This protocol describes a search for the pressure at which the longitudinal speed of sound of BaS (rock salt) equals 4.45 km/s within 0.01 km/s. All runs use LDA in Quantum ESPRESSO. The runs can only be carried out at the following settings: 0, 0.5, 1 and 1.5 GPa.

The first run, at 0 GPa, gives 4.40 km/s. The first run used a setting at one end of the available range, and its result came out too low. Only settings on one side are left to try, so the next run uses 1 GPa. It gives 4.49 km/s.

Drawing a straight line through the last two results, we expect the target near 0.56 GPa. The closest setting we can use is 0.5 GPa. It gives 4.45 km/s. That is close enough to the target, and no further run is needed.

The following table summarises the runs in the sequence in which they were performed.

<table>
<tr><th>pressure (GPa)</th><th>longitudinal speed of sound (km/s)</th></tr>
<tr><td>0</td><td>4.40</td></tr>
<tr><td>1</td><td>4.49</td></tr>
<tr><td>0.5</td><td>4.45</td></tr>
</table>